**Mean nearest-neighbour distance of BaZrO3 (cubic perovskite) as a function of share of Zr replaced by Hf**

Problem: at which share of Zr replaced by Hf does the mean nearest-neighbour distance of BaZrO3 (cubic perovskite) reach 2.276 Å, within 0.001 Å? Calculations with SevenNet-l3i5 in SevenNet answer this. Admissible settings: 0, 25, 50 and 75 %. No intermediate values can be computed.

A first calculation at 25 % returns 2.290 Å. Too high, direction unknown. Second run at 50 %: 2.281 Å. Fitting a straight line to the last two runs gives roughly 64 %. The closest setting is 75 %, where the value is 2.276 Å. The deviation from the target 2.276 Å is within the tolerance. The search ends here.

All runs are summarised below, in the order of execution.

```
share replaced (%)  mean nearest-neighbour distance (Å)
25                                                2.290
50                                                2.281
75                                                2.276
```